Matching a set mean nearest-neighbour distance among crystals of three elements

Which of 9 crystals of three elements has a mean nearest-neighbour distance of 2.514 Å, within 0.040 Å? The mean nearest-neighbour distance is calculated with MACE-MPA-0 in MACE, one candidate at a time.

The candidates and their known mean atomic masses:

```
candidate,structure,mean atomic mass (u)
Co4Cu5Si3,P-43m,53
RhIr3O8,Cmmm,67
Ca2SnO4,Pbam,38
Rb3Ca2Cl7,I4/mmm,49
MgZnO2,Pmc2_1,30
TlAgSe2,P3m1,118
CaTa2Pb2,P4/nmm,163
In3As2N,Cmc2_1,85
La3ScO6,Amm2,56
```

The choice is guided by earlier results for crystals of three elements: where the mean atomic mass is higher, the mean nearest-neighbour distance is mostly larger as well.

The first candidate is MgZnO2. Its mean nearest-neighbour distance comes out at 1.986 Å.

To bring the value up, In3As2N follows, whose mean atomic mass of 85 u is higher. Result: 2.360 Å.

A straight line through the last two results puts the target at a mean atomic mass of about 108 u. Of those left, TlAgSe2 comes nearest (118 u) and gives 2.653 Å.

After three runs, the search stops without a result. The results so far and the rule behind the search put the mean atomic mass of the wanted crystal between 85 u and 118 u. No untried candidate lies in that range. The closest result was TlAgSe2, with 2.653 Å.